For CaMoO3 (cubic perovskite), the pressure that gives a mean nearest-neighbour distance of 2.1124 Å, within 0.0020 Å, is sought with PBEsol calculations in SIESTA. Only the settings 0, 3, 6 and 12 GPa are available for runs.

At 0 GPa, the result is 2.1226 Å.

It is known that pressure usually brings the atoms closer together. With the current value too high, the next setting is 3 GPa, giving 2.1128 Å. That is close enough to 2.1124 Å, within tolerance, so no further run is made.